Goal: find the strain along [001] under uniaxial stress at which Sr2ZrO4 (I4/mmm) has a mean nearest-neighbour distance of 2.124 Å within 0.001 Å, using LDA calculations in VASP. Sampling is restricted to -2.4, -1.6, -0.8 and 0 %, with nothing in between.

A first calculation at 0 % returns 2.142 Å.

It is known that stretching a crystal usually moves its atoms apart. With the current value too high, that points to −0.8 %, and the run there gives 2.136 Å.

A straight line through the last two runs reaches the target at about −2.40 %. The nearest available setting, −2.4 %, gives 2.124 Å.

This falls within the tolerance, so the search for 2.124 Å ends with three runs.